# Tuning the volume per atom of AlGaCo2 (P4/mmm) by strain along [110] under uniaxial stress

This search determines the strain along [110] under uniaxial stress that gives AlGaCo2 (P4/mmm) a volume per atom of 11.392 Å³ within 0.009 Å³. Each run is a PBEsol calculation in VASP 6.6.1. Results can be obtained for 0, +1, +2 and +3 %, and for no setting in between or beyond.

At 0 %, the first calculation gives 11.342 Å³.
The last result is too low. Given that stretching a crystal usually gives it more volume, the search moves to +2 %. This setting yields 11.457 Å³.
From a straight line through the two latest points, the target lies at about +0.9 %. At +1 %, the nearest setting, the result is 11.397 Å³.
This is within the tolerance, and the search ends here.

The table lists the runs above in the sequence in which they were made.

```
strain (%)	volume per atom (Å³)
0	11.342
2	11.457
1	11.397
```